Which biaxial strain in the (11-20) plane gives SiGe2Pb (R3m) a volume per atom of 26.6 Å³, to within 0.1 Å³? This is determined by calculations with PBE in VASP. No settings other than -3, -2, -1 and 0 % can be run.

The search begins at 0 %, which gives 27.3 Å³. The result so far is too high, and stretching a crystal usually gives it more volume. This points to −1 %. Result: 26.9 Å³.

A linear estimate from the last two runs puts the target near −1.7 %. The next run is at −2 %, the closest setting available, and gives 26.6 Å³. This is within the tolerance, and the search ends after three runs.